Among 12 crystals that contain nitrogen, a crystal with a band gap of 3.08 eV is sought, with a tolerance of 0.10 eV. Each candidate is calculated in turn, using PBE in FLEUR. Before these calculations, all structures were relaxed with PBEsol.

For all candidates, the mean atomic mass is known in advance. It is listed in the following table.

```
candidate  structure  mean atomic mass (u)
Nb3AlC2N2         Cm                    45
Sc5InN6       P4/mmm                    35
Y2ScAlN4        R-3m                    38
HfSi4GeN8      F-43m                    34
Y2Ga3N5       I4/mmm                    46
HfMoCN          P3m1                    75
HfNb5N6        P-6m2                    61
Sr2NCl          R-3m                    56
HfTa2CN2       P-3m1                    97
HfGeN2         P-6m2                    70
Y2AlN3         P-3m1                    41
Al2GaN3        I-4m2                    28
```

For crystals that contain nitrogen, earlier results link mean atomic mass and band gap. Those with a higher mean atomic mass mostly have a smaller band gap. This relation guides the choice.

The first candidate, Sc5InN6, gives 0.15 eV. Being below the target, this calls for a candidate with a lower mean atomic mass. Al2GaN3, at 28 u, gives 3.22 eV. A straight line through the last two results puts the target at a mean atomic mass of about 28 u. Of the crystals left, HfSi4GeN8 comes nearest (34 u) and gives 3.04 eV. The result meets the target of 3.08 eV within the tolerance. This crystal is the one sought, and the search ends after three runs.